Screening of crystals that contain calcium for a target value of band gap

A crystal with a band gap of 1.1 eV, within a tolerance of 0.1 eV, is sought among 9 crystals that contain calcium. Calculations are performed one crystal at a time, with PBEsol in VASP 6.6.1. The formation energy of each candidate is known from earlier calculations and is listed below.

| candidate | structure | formation energy (eV/atom) |
|---|---|---|
| CaMg9Fe2 | P6/mmm | 0.17 |
| BaCaCd2Si2 | Pmm2 | -0.30 |
| Ca2Cl3F | Pn-3m | -2.66 |
| RbCaSb | P4/nmm | -0.81 |
| CaZrAl8 | C2/m | -0.13 |
| Ca3Zn4Sb4 | Immm | -0.47 |
| CaLu2FeO6 | R-3 | -2.81 |
| CaLa3As3S | P-6m2 | -1.31 |
| CaWSe4 | I4_1/a | -0.62 |

Earlier results for crystals that contain calcium show that those with a higher formation energy mostly have a smaller band gap. This is used to guide the choice of candidates.

A first calculation for Ca3Zn4Sb4 gave a band gap of 0.0 eV. Being below the target, the result points to a lower formation energy. For CaLa3As3S (formation energy -1.31 eV/atom), the calculation gave 0.5 eV. A linear estimate from the last two points places the target near a formation energy of -2.32 eV/atom. The closest remaining candidate is Ca2Cl3F, at -2.66 eV/atom, which yielded 5.1 eV. After three runs, the search was concluded. According to the guiding rule and the values computed so far, a suitable crystal would be expected to have a formation energy in the range from -2.66 eV/atom to -1.31 eV/atom. None of the remaining candidates lies in this range. Of the crystals examined, CaLa3As3S came closest, with 0.5 eV.